## Matching a wanted effective hole mass with one of the crystals of space group Pmm2

Suppose we need an effective hole mass of 0.52 mₑ, within 0.06 mₑ, and have 13 crystals of space group Pmm2 to choose from. Using LDA in VASP 6.6.1, we calculate the effective hole mass of one candidate after another.

Here is the minimum direct gap of each candidate, as found in earlier calculations.

| candidate | minimum direct gap (eV) |
|---|---|
| ZrSnPb2O6 | 2.53 |
| BeCdSeS | 1.52 |
| AlGaIn2As2P2 | 0.75 |
| Mg2Hg2Te2SeS | 0.41 |
| Mg2Cd2SeS3 | 1.59 |
| Zn2Cd2SeS3 | 1.04 |
| Zr2HfTiO8 | 2.82 |
| Al3Ga5N8 | 2.23 |
| In4AsP3 | 0.31 |
| Ta3SbO10 | 2.13 |
| Ga4AsP3 | 1.31 |
| SrTiSeO2 | 1.04 |
| Zr2SnPbO6 | 1.66 |

For crystals of space group Pmm2, earlier results suggest that the effective hole mass is mostly larger when the minimum direct gap is larger. We let this guide the search.

We start with Ga4AsP3. Its effective hole mass comes out as 0.18 mₑ. Since the value is too low, the next candidate has a larger minimum direct gap: Mg2Cd2SeS3 with 1.59 eV, giving 0.45 mₑ. The last two results give a linear estimate of about 1.66 eV for the minimum direct gap. Of the remaining crystals, Zr2SnPbO6, at 1.66 eV, is nearest, and it gives 0.53 mₑ. Zr2SnPbO6 meets the target with 0.53 mₑ, after three runs.